Which of these 10 crystals of space group R-3m that contain platinum has a maximum zone-centre phonon frequency without LO shift of 312.87 cm⁻¹, within 8.00 cm⁻¹? The maximum zone-centre phonon frequency without LO shift is calculated for one candidate at a time with PET-OMat-S in UPET 0.3.1.

Already known for all candidates is the mean atomic mass, listed below.

```
candidate   mean atomic mass (u)
Pt4GeS5                    101.3
LaPt2Si                    139.3
Cu6Pt                       82.3
Pt4GeSe5                   124.8
Li2Al4NiPt                  46.9
AlNi2Cu4Pt                  74.2
FeNi2Pt                     92.1
Ni2PtSi4                    60.7
Fe4Ni2Pt                    76.5
Pt4GeTe5                   149.1
```

In earlier results for crystals of space group R-3m that contain platinum, the maximum zone-centre phonon frequency without LO shift was mostly lower where the mean atomic mass was higher. This helps decide which candidate to try.

For Pt4GeSe5, the first candidate, the calculation gives 161.23 cm⁻¹. Since the result is too low, we turn to Ni2PtSi4, which has a lower mean atomic mass (60.7 u). It gives 365.43 cm⁻¹. By a linear estimate, the target needs a mean atomic mass of about 77.2 u. Among the remaining crystals, Fe4Ni2Pt is closest at 76.5 u. Its result is 286.43 cm⁻¹. The linear estimate is a mean atomic mass of about 71.2 u. AlNi2Cu4Pt, whose mean atomic mass is 74.2 u, comes nearest and gives 311.46 cm⁻¹. This crystal meets the target, and we stop.